Calculations with PBE in VASP 6.6.1 are used to find the strain along [100] under uniaxial stress at which the volume per atom of Si2N2O (Cmc2_1) comes to 12.296 Å³, within 0.010 Å³. The available runs cover -1, 0, +1 and +2 % and nothing in between.

At −1 %, the first calculation yields 12.107 Å³. The value so far is too low. Since stretching a crystal usually gives it more volume, the next setting to try is +1 %, which gives 12.240 Å³. A straight line through the last two runs reaches the target at about +1.8 %. The nearest available setting is +2 %, which gives 12.302 Å³. The value meets the target of 12.296 Å³ within the tolerance. The search is complete after three runs.